The share of Se replaced by Te is varied until the formation energy of GaAg2BSe4 (I-4) comes to -0.097 eV/atom, within 0.010 eV/atom. The runs use r2SCAN in the unnamed code. Runs can only be done at 0, 25, 50, 75 and 100 %.

A first run at 50 % gives -0.205 eV/atom. That is too low. One run does not show which way to go, so a second run is made at 75 %. It gives -0.148 eV/atom. Drawing a straight line through the last two results puts the target near 97 %. The next run is at 100 %, the nearest setting available, and gives -0.098 eV/atom. That meets the target within the tolerance, so the search finishes with three runs.